To find a crystal among 10 crystals of four elements whose band gap equals 1.45 eV within 0.08 eV, we calculated the band gap candidate by candidate using PBE in PySCF 2.15.1. The structures entering the calculations were taken from an earlier relaxation with PBEsol. As a guide to the search, the table below lists the mean atomic mass of each candidate, which is already known.

| candidate | structure | mean atomic mass (u) |
|---|---|---|
| KTiCuN2 | P-4m2 | 35.7 |
| Eu2CuAgSb2 | P-6m2 | 119.8 |
| ZrHf2B2C | P3m1 | 80.3 |
| GaAgTeS | P3m1 | 84.3 |
| Ba2HfTiO6 | P4/mmm | 59.7 |
| ZrAl2PbO6 | R32 | 44.8 |
| Ti2GeSnO8 | Immm | 34.6 |
| KEuPt2As2 | P-3m1 | 121.8 |
| Ga2In2SbAs3 | Pm | 89.5 |
| Li2TiSiO5 | P4/nmm | 18.9 |

Earlier results for crystals of four elements link a higher mean atomic mass to a smaller band gap in most cases, and this tendency served as a guide in choosing among them.

The initial calculation, for Eu2CuAgSb2, gives 0.00 eV.

This is below the target, so we turned to a crystal with a lower mean atomic mass, namely ZrHf2B2C (80.3 u), which gives 0.00 eV.

The value falls short of the target, and we therefore selected KTiCuN2, whose mean atomic mass of 35.7 u is lower. Its calculation gives 1.13 eV.

A straight line through the last two results puts the target at a mean atomic mass of about 23.1 u. Of those left, Li2TiSiO5 comes nearest (18.9 u), and it gives 3.38 eV.

Going by a linear estimate through the last two results, the target lies at a mean atomic mass near 33.3 u. Among the remaining crystals, Ti2GeSnO8 is closest with 34.6 u, and it gives 1.47 eV.

Its value matches the target of 1.45 eV within the tolerance, so this is the crystal that was sought.